## Exercise: finding a target band gap among crystals of space group R3m

We search 12 crystals of space group R3m for a band gap of 0.436 eV, with a tolerance of 0.020 eV, calculating one candidate at a time with PBE+D3(BJ) in ABINIT.

Earlier calculations give the formation energy of each candidate, as listed in the table below.

```
candidate    formation energy (eV/atom)
Bi3SbS6                         -0.4435
CsClO3                          -0.8283
BiSbTeSe2                       -0.2524
InSbTeSe2                       -0.2944
InBiTeSe2                       -0.3532
InSe                            -0.4801
InSbTe2Se                       -0.2553
Ga2In2Te3S                      -0.2825
CdSnS2                          -0.4095
InCuAsCl                        -0.0829
In2Sb2Te5Se                     -0.2158
AlCuAsCl                        -0.2899
```

Among crystals of space group R3m, a higher formation energy has mostly gone with a smaller band gap in earlier results. This helps us decide which candidate to try.

First, In2Sb2Te5Se is calculated, giving a band gap of 0.000 eV. This is too low, so the next candidate should have a lower formation energy: Ga2In2Te3S, with -0.2825 eV/atom. It gives 0.439 eV. As this falls within the tolerance, the search ends with this crystal, after two runs in total.